### Tuning the volume per atom of TiB2 (P6/mmm) by biaxial strain in the (0001) plane

At which biaxial strain in the (0001) plane does the volume per atom of TiB2 (P6/mmm) come to 8.26 Å³, within 0.03 Å³? Calculations with WC in SIESTA answer this. Runs are available only at the following settings: -4.5, -3, -1.5 and 0 %.

The first run, at 0 %, gives 8.46 Å³. The value so far is too high. Since stretching a crystal usually gives it more volume, the next setting to try is −3 %, and it gives 8.07 Å³. Drawing a straight line through the last two results puts the target near −1.5 %. The closest setting on offer is −1.5 %, and it gives 8.26 Å³. This is close enough to 8.26 Å³, so no further runs are needed.